I was looking for one among 15 crystals that contain gallium with a band gap of 2.255 eV, to within 0.100 eV. Each candidate was calculated in turn in the unnamed code using r2SCAN. Values of formation energy for all candidates were available from earlier calculations, as follows:

| candidate | formation energy (eV/atom) |
|---|---|
| AlGa2SbAs2 (Pm) | -0.398 |
| Al3GaSb2AsP (Pm) | -0.402 |
| GaIn3AsN3 (P3m1) | 0.014 |
| Ga2CO (R3m) | -0.577 |
| Al4Ga2As3P2N (Cm) | -0.551 |
| Ga2InN3 (C222_1) | -0.425 |
| GaInSe3 (C2/m) | -0.541 |
| InGaZnO4 (Imma) | -1.850 |
| YAl6GaO12 (P1) | -3.135 |
| Ga6As5P (P3m1) | -0.451 |
| NaMgGaO3 (C2/c) | -2.089 |
| AlGa2Sb2As (Imm2) | -0.323 |
| Ga7SbAs8 (Pm) | -0.294 |
| Ga3Sb2P (P3m1) | -0.255 |
| Ga2Cu2SeS3 (C2) | -0.688 |

Among crystals that contain gallium, earlier results showed formation energy and band gap mostly moving in opposite directions: a higher formation energy usually meant a smaller band gap. This guided the choice. The search began with Al3GaSb2AsP, for which I got 1.085 eV. That was too low, so I took a crystal with a lower formation energy next: Ga2Cu2SeS3, with a formation energy of -0.688 eV/atom. It gave 1.071 eV. The step to Ga2Cu2SeS3 led away from the target, against expectation, so the formation energy did not tell the whole story. The search continued. Since the value was too low, I went for NaMgGaO3, with a lower formation energy of -2.089 eV/atom. It came out at 2.954 eV. A linear estimate from the previous two results put the target at a formation energy near -1.569 eV/atom. Next was InGaZnO4, whose formation energy of -1.850 eV/atom was the closest left, and it came out at 2.292 eV. With this crystal inside the tolerance, the search was complete after four runs.